# On the strain along [100] under uniaxial stress required for a given transverse strain of Ga2TeS2 (I4_1md)

The question is at which strain along [100] under uniaxial stress the transverse strain of Ga2TeS2 (I4_1md) reaches 0.603 %, within 0.060 %. I approached it with PBEsol calculations in VASP. Runs are possible at -3, -1.5, +1.5 and +3 % and at no other settings.

At +3 %, the calculation gives −0.563 %.

Because a crystal that is stretched in one direction usually shrinks across it, and the current value is too low, the appropriate next step is +1.5 %. The run there gives −0.287 %.

Linearly, the target would be reached at about −3.3 %. The nearest setting available is −3 %, and it yields 0.603 %.

This agrees with 0.603 % within the tolerance, so no further runs are needed.